The question is which pressure gives TiAl3 (I4/mmm) a c-axis Drude plasma energy of 4.113 eV, within 0.010 eV. Runs at several settings with PBEsol in VASP answer it. For reference, the available settings are 0, 3, 6 and 9 GPa, and no others.

A first run is made at 0 GPa. The result is 3.978 eV. Since the first run already used the outermost setting and fell short, only one side of the range is left to try. With 3 GPa, the value comes out at 4.041 eV. A linear estimate from the last two runs puts the target near 6.4 GPa. The closest setting that can be used is 6 GPa, and it gives 4.096 eV. Continuing in the same direction, the next run is at 9 GPa, with a result of 4.144 eV. Between 6 GPa and 9 GPa, two adjacent settings, the result passes the target of 4.113 eV without landing within the tolerance. The nearer one is 6 GPa, which gives 4.096 eV. A linear estimate places the target at about 7.1 GPa.

The following table gathers these runs in the sequence in which they were performed.

```
pressure (GPa)  c-axis Drude plasma energy (eV)
0                                         3.978
3                                         4.041
6                                         4.096
9                                         4.144
```